Sought here is a crystal among 10 crystals of three elements with an effective hole mass of 1.0 mₑ, within 0.1 mₑ. Values come from LDA in CP2K 2026.2, one candidate at a time. All crystal structures had been relaxed with rev-vdW-DF2 before these calculations. The minimum direct gap of each candidate is known from earlier calculations, as listed below.

\begin{tabular}{lrr}
\hline
candidate & structure & minimum direct gap (eV) \\
\hline
MgGeO2 & Cmc2\_1 & 2.22 \\
AlGa2N3 & Cmcm & 1.77 \\
InBN2 & Pmmn & 0.59 \\
ZnGeO2 & C2/m & 1.34 \\
Sn2SeS & Pmn2\_1 & 0.74 \\
AlBP2 & Pmm2 & 0.76 \\
MoTeSe & P6\_3mc & 1.26 \\
Ge4Se3S & Pmc2\_1 & 0.89 \\
Mo4Te7Se & Pm & 0.79 \\
Sc2Ge2Te5 & P-3m1 & 0.75 \\
\hline
\end{tabular}

The choice is guided by earlier results for crystals of three elements: where the minimum direct gap is larger, the effective hole mass is mostly larger too.

For AlGa2N3, the first candidate, the effective hole mass is 0.4 mₑ. Below target, so the search moves to a larger minimum direct gap: MgGeO2 at 2.22 eV gives 1.0 mₑ. With a result matching 1.0 mₑ, this crystal is the one looked for. It took two runs.